This entry seeks the biaxial strain in the (001) plane at which MgGa4CdO8 (F-43m) has a strain normal to the plane of -1.40 %. A deviation of 0.30 % is accepted. The runs use GFN1-xTB in tblite. Only the settings -2, -1, +1 and +2 % are available for runs.

The search starts at -1 %. The value there is 1.40 %.

The value so far is too high. It is known that a crystal that is stretched in a plane usually gets thinner across it. The next setting is chosen on the side this points to. That setting is +1 %. It gives -1.39 %. This value counts as a match for the target of -1.40 %. The search ends here.